# NbAlO4 (P-4m2): pressure needed for a given volume per atom

Target: volume per atom of 9.401 Å³ for NbAlO4 (P-4m2), within 0.050 Å³. Setting to vary: pressure. Calculations with vdW-DF in SIESTA. Settings are limited to 0, 5, 10 and 20 GPa. Other values cannot be run.

First calculation at 5 GPa gives 10.120 Å³.

20 GPa is next, because pressure lowers the volume per atom and the value so far is too high. It gives 9.432 Å³.

This meets the target of 9.401 Å³. Done after two runs.